**Searching films with (11-20) faces for a target electron affinity**

The aim is to find a crystal among 13 films with (11-20) faces whose electron affinity is 4.15 eV, accurate to 0.10 eV. Candidates are run one at a time with MS2 in VASP 6.6.1. The crystal structures were relaxed beforehand with PBE. Earlier calculations give the following band gaps for the candidates.

```
candidate,crystal structure,film,band gap (eV)
TiSiC2(11-20),P3m1,9.7 Å,1.14
LaAuO2(11-20),R-3m,7.8 Å,2.61
NaAuTe(11-20),P6_3/mmc,7.1 Å,1.69
GeSnTeSe(11-20),R3m,8.5 Å,0.79
GaInP2(11-20),R3m,8.1 Å,1.59
CaCd2As2(11-20),P-3m1,8.9 Å,0.58
Mg4SiGe(11-20),R-3m,9.0 Å,0.77
Mg3Se2S(11-20),P3m1,8.3 Å,3.40
GeTe(11-20),R3m,6.3 Å,0.68
Al5As4P(11-20),R3m,8.0 Å,1.52
NaScTeS(11-20),R3m,6.0 Å,1.27
Na2BrCl(11-20),R-3m,10.4 Å,4.41
InN(11-20),wurtzite,7.1 Å,0.57
```

Earlier results for films with (11-20) faces show that those with a larger band gap mostly have a smaller electron affinity, which guides the choice.

The search begins with GeTe(11-20), giving 4.43 eV. Since the value is too high, a crystal with a larger band gap comes next. That is NaScTeS(11-20), at 1.27 eV, and it yields 3.51 eV. The last two results, taken on a straight line, reach the target at a band gap of approximately 0.86 eV. The candidate closest to this value is GeSnTeSe(11-20) (0.79 eV), for which the result is 4.10 eV. This crystal is the one sought, which ends the search after three runs.